### Selecting from crystals that contain titanium for a required formation energy

Among 9 crystals that contain titanium, we search for one whose formation energy is −1.358 eV/atom within 0.090 eV/atom. The candidates are calculated one by one with r2SCAN, using the unnamed code. For each candidate, the volume per atom from earlier calculations is listed here.

| candidate | volume per atom (Å³) |
|---|---|
| TiNb3Ru5Mo (Pm) | 15.30 |
| TiZnCu2S4 (I-4) | 18.84 |
| BaSrTiPbO6 (Pmm2) | 14.09 |
| TiTa2Al9 (Fmmm) | 15.65 |
| NaTiO2 (R3m) | 10.58 |
| ZrTiNbN3 (Imm2) | 10.80 |
| TiW7 (Im-3m) | 15.84 |
| TiAlWC (P-6m2) | 13.35 |
| ZrTi3N4 (Pm-3m) | 10.25 |

Among crystals that contain titanium, a larger volume per atom mostly goes with a higher formation energy, according to earlier results. This guided which candidate to try next.

The search begins with TiNb3Ru5Mo. Its formation energy is −0.300 eV/atom. Since the value is too high, the next choice is ZrTiNbN3, with a smaller volume per atom of 10.80 Å³. Its result is −1.651 eV/atom. Since the value is too low, the next choice is TiAlWC, with a larger volume per atom of 13.35 Å³. Its result is −0.510 eV/atom. After three runs, the search ends without a match. The results so far and the rule that guided the search both point to a wanted crystal with a volume per atom between 10.80 Å³ and 13.35 Å³, but none of the candidates not yet tried falls in that range. The closest result was that of ZrTiNbN3, at −1.651 eV/atom.